The task is to determine the share of Hf replaced by Sn that brings the band gap of HfO2 (P4_2/nmc) to 1.70 eV, allowing a deviation of 0.20 eV. Each run is an r2SCAN calculation in the unnamed plane-wave code. Consider only 0, 25, 50, 75 and 100 %, since runs at any other setting are not possible here.

At 75 %, the calculation yields 2.51 eV. The value is above the target, and a single point gives no direction. We therefore try 100 %, which gives 1.70 eV. The tolerance is satisfied, and the search is complete.